Using MACE-MPA-0 in MACE 0.3.16, we calculate the uniaxial stress of TaNb2N3 (P-6m2) at several values of the strain along [11-20] under uniaxial stress until it reaches -10.496 GPa, within 1.000 GPa. Calculations are available only at -2, -1, +1 and +2 %, so the answer has to be chosen from among these settings.

The first run, at +1 %, gives 5.115 GPa.

As the value we have is too high, we use the fact that more stretching needs more tensile stress to decide where to go next. This points to -2 %, for which the calculation gives -10.632 GPa.

This meets the target of -10.496 GPa within the tolerance, which ends the search.